Dependence of the lattice parameter a of Ni3Cu4 (I4/mmm) on pressure

Aim: to find the pressure at which the lattice parameter a of Ni3Cu4 (I4/mmm) reaches 2.4316 Å, within 0.0030 Å. Method: PBEsol calculations in VASP. The available settings are limited to 0, 4, 8, 12 and 16 GPa, and each run uses one of these.

Starting at 0 GPa, the calculation yields 2.4866 Å. At this stage the result is too high, and pressure usually shortens the lattice parameters. Setting 8 GPa is therefore run next. It gives 2.4556 Å. Estimate (straight line through the last two runs): about 14.2 GPa. Next run at 16 GPa, nearest available. Result: 2.4297 Å. The result agrees with the target of 2.4316 Å to within the tolerance, so the search is complete after three runs.

The runs described above are listed below in the order in which they were carried out.

| pressure (GPa) | a (Å) |
|---|---|
| 0 | 2.4866 |
| 8 | 2.4556 |
| 16 | 2.4297 |